# Finding the biaxial strain in its plane that sets the electron affinity of PbSe (single layer)

The electron affinity of PbSe (single layer) should come to 3.29 eV, give or take 0.01 eV. We vary the biaxial strain in its plane and compute the electron affinity with PBE in VASP 6.6.1. The search is limited to -1.2, 0, +1.2 and +2.4 %. Runs at other settings are not possible.

The first run, at 0 %, gives 3.22 eV. This is too low. One run does not show which way to go, so we try -1.2 %. It gives 3.15 eV. From the last two runs, a straight line hits the target at roughly +1.2 %. At +1.2 %, the closest setting, the result is 3.29 eV. The result meets the tolerance. We stop here.